The aim is a volume per atom of 20.58 Å³ (tolerance 0.03 Å³) for Mg3Cu3As4 (P-43m), to be reached by varying the biaxial strain in the (001) plane. Calculations use PBE in VASP. Only the settings 0, +1, +2 and +3 % are admissible for the calculations.

We start at 0 % and obtain 20.40 Å³. The value obtained so far is too low. It is known that stretching a crystal usually gives it more volume, so the search moves to +1 % and obtains 20.56 Å³. This value falls inside the tolerance, which concludes the search.